Candidates from a set of 12 indium-doped crystals are calculated in turn, with PBEsol in Quantum ESPRESSO 7.5, until one has a substitution energy within 0.1 eV of -1.0 eV.

Earlier calculations provide the following change in volume per atom for the candidates.

```
candidate   crystal structure                      defect  change in volume (%)
CdAs2                  I4_122  In-doped, cell of 24 atoms                   1.2
ZnSiAs2                 I-42d  In-doped, cell of 32 atoms                   2.1
ZnHgS2                   P3m1  In-doped, cell of 32 atoms                   0.4
MnMoO4                   P2/c  In-doped, cell of 24 atoms                   2.3
Sc3Al2GaN6                 Cm  In-doped, cell of 24 atoms                   3.8
Si5GeN8                    Pm  In-doped, cell of 28 atoms                   5.0
PtS                  P4_2/mmc  In-doped, cell of 32 atoms                   1.8
SiGe5                    P3m1  In-doped, cell of 24 atoms                   2.4
Al7CuRu8               I4/mmm  In-doped, cell of 32 atoms                   1.6
CdGeP2                    R3m  In-doped, cell of 28 atoms                   0.7
LiCd5O3F5                 R3m  In-doped, cell of 28 atoms                  -0.8
Ti2AlN               P6_3/mmc  In-doped, cell of 32 atoms                   1.1
```

Previous results for indium-doped crystals relate the two properties. Those with a larger change in volume per atom mostly have a higher substitution energy, and this directs the choice. The first candidate is In-doped CdGeP2. Its substitution energy comes out as -0.6 eV. Since the value is too high, the search moves to a smaller change in volume per atom. In-doped ZnHgS2, with 0.4 %, gives -0.4 eV. The value for In-doped ZnHgS2 went against the rule of thumb, away from the target. This shows that the change in volume per atom does not account for everything. The search carries on. A value above the target calls for a smaller change in volume per atom. The choice is In-doped LiCd5O3F5, whose change in volume per atom is -0.8 %, and its result is -1.0 eV. The target was -1.0 eV. This crystal meets it within the tolerance, so the search stops here.